### Selecting a crystal from crystals of two elements by its linear thermal expansion coefficient at 300 K

Which of 12 crystals of two elements has a linear thermal expansion coefficient at 300 K of 22.73 ×10⁻⁶/K, within 0.50 ×10⁻⁶/K? The linear thermal expansion coefficient at 300 K is calculated for one candidate at a time with PBEsol in VASP.

Earlier calculations provide the bulk modulus for every candidate, as shown in the following table.

| candidate | structure | bulk modulus (GPa) |
|---|---|---|
| MgTe | rock salt | 50.36 |
| YIr | CsCl type | 144.35 |
| SrMg | CsCl type | 21.13 |
| Pd2Si | antifluorite | 182.10 |
| CuRu | P4/mmm | 238.72 |
| Te5Se | P1 | 34.77 |
| AlAg | P4/mmm | 103.68 |
| SiS2 | Cc | 25.53 |
| PdO | P4_2/mmc | 183.54 |
| YGe | Cmcm | 87.20 |
| LuAu2 | I4/mmm | 126.93 |
| YRh | CsCl type | 121.86 |

In earlier results for crystals of two elements, the linear thermal expansion coefficient at 300 K mostly falls as the bulk modulus rises, so that a higher bulk modulus goes with a smaller linear thermal expansion coefficient at 300 K. The candidates are chosen accordingly.

The first candidate is Pd2Si, with a calculated linear thermal expansion coefficient at 300 K of 9.27 ×10⁻⁶/K.

To bring the value up, the next candidate should have a lower bulk modulus. The choice is SrMg, at 21.13 GPa, which gives 22.48 ×10⁻⁶/K.

This value matches 22.73 ×10⁻⁶/K within the tolerance, so this crystal is the one that was looked for.